## Selecting from crystals of three elements by effective hole mass

Which of 12 crystals of three elements has an effective hole mass of 0.67 mₑ, within 0.10 mₑ? The search answers this by calculating one candidate at a time with mBEEF in VASP. Earlier calculations give the minimum direct gap for every candidate. They are listed below.

```json
[
  {"candidate": "InAsF6", "structure": "R-3", "minimum direct gap (eV)": 4.170},
  {"candidate": "Ba2MgS3", "structure": "P-3m1", "minimum direct gap (eV)": 3.216},
  {"candidate": "Al2CO", "structure": "P-4m2", "minimum direct gap (eV)": 1.960},
  {"candidate": "NaLi2As", "structure": "Heusler", "minimum direct gap (eV)": 2.710},
  {"candidate": "NaLi2P", "structure": "Heusler", "minimum direct gap (eV)": 3.711},
  {"candidate": "MgPb2S3", "structure": "P-3m1", "minimum direct gap (eV)": 1.438},
  {"candidate": "HfRhAs", "structure": "half-Heusler", "minimum direct gap (eV)": 0.534},
  {"candidate": "Be4Te3Se", "structure": "P-4m2", "minimum direct gap (eV)": 2.523},
  {"candidate": "InBN2", "structure": "P-4m2", "minimum direct gap (eV)": 1.140},
  {"candidate": "InPF6", "structure": "R-3", "minimum direct gap (eV)": 5.358},
  {"candidate": "InSbF6", "structure": "R-3", "minimum direct gap (eV)": 3.941},
  {"candidate": "ScPdAs", "structure": "half-Heusler", "minimum direct gap (eV)": 0.620}
]
```

The choice of candidates is guided by earlier results. For crystals of three elements, those with a larger minimum direct gap mostly have a larger effective hole mass.

The first candidate is MgPb2S3. Its effective hole mass comes out as 0.26 mₑ. The value is below the target. The next candidate should have a larger minimum direct gap. Al2CO has 1.960 eV, and it gives 0.71 mₑ. This is within the tolerance. This crystal is the one sought.